One at a time, candidates from 8 crystals that contain tin are calculated with PBE0 in the unnamed code, until one shows a band gap of 5.4 eV within 0.1 eV. Before these calculations, the structures were relaxed with a different method, PBEsol. Below, each candidate is listed with its mean atomic mass, which is known beforehand.

```
candidate          mean atomic mass (u)
HfSiSn2O8 (P3m1)                   47.7
Ge2SnC3 (Imm2)                     50.0
Ba3Ti2SnO9 (Cmm2)                  51.4
GeSn3O8 (I-42m)                    46.4
Lu2Sn2O7 (Fd-3m)                   63.6
ZnCdSn2O4 (Pmm2)                   59.9
Si2Ge3Sn (Imm2)                    65.5
SnSiO4 (P2_1)                      35.1
```

In earlier results for crystals that contain tin, mean atomic mass and band gap have mostly moved in opposite directions, a higher mean atomic mass going with a smaller band gap. This helps decide which candidate to try.

The search starts with Ge2SnC3, whose band gap comes out as 2.8 eV. Too low, so SnSiO4 is tried next, with a lower mean atomic mass of 35.1 u. Its result is 5.4 eV. With this result the target is met, and the search among the crystals is complete.